In this exercise, the strain along [0001] under uniaxial stress is varied until the density of BaTiO3 (P6_3/mmc) equals 5.78 g/cm³ within 0.01 g/cm³. The values are calculated with rigid-ion Morse using LAMMPS. Only the settings -2, -1, 0, +1 and +2 % may be used for runs. Intermediate values are not accessible.

A first calculation at 0 % gives a value of 5.82 g/cm³.

We know from physics that stretching a crystal usually lowers its density. With the present value too high, the appropriate next setting is +1 %, and the calculation there gives 5.78 g/cm³. This agrees with the target within the tolerance, and the search concludes.